**A search over biaxial strain in the (0001) plane for a chosen mean nearest-neighbour distance of TaNbW2Se4S4 (P-6m2)**

This search concerned the biaxial strain in the (0001) plane needed for TaNbW2Se4S4 (P-6m2) to reach a mean nearest-neighbour distance of 2.5107 Å, within 0.0010 Å. The mean nearest-neighbour distance was calculated with PBE+D3(BJ), using GPAW. Runs were possible at -1.6, -0.8, 0, +0.8 and +1.6 % and at no intermediate or further settings.

The first run, at 0 %, gave 2.4996 Å.

The value so far was too low. Since stretching a crystal usually moves its atoms apart, the next run used +1.6 %, which gave 2.5109 Å.

Since this fell within the tolerance, the search stopped after two runs.